## Finding the share of Ge replaced by Si that gives MnPdGe (P-62m) a chosen maximum atomic spin moment

For MnPdGe (P-62m), we want the share of Ge replaced by Si that gives a maximum atomic spin moment of 3.20 μB within 0.01 μB. Calculations with PBE in GPAW 26.7.0 settle this. All calculations start from structures relaxed with LDA. The set of possible settings is limited to 0, 33.3, 66.7 and 100 %.

Starting at 33.3 %, we get 3.12 μB.
The result lies too low. A single run shows no direction, so we add one at 0 %, giving 3.20 μB.
This result is close enough to 3.20 μB, so we stop here.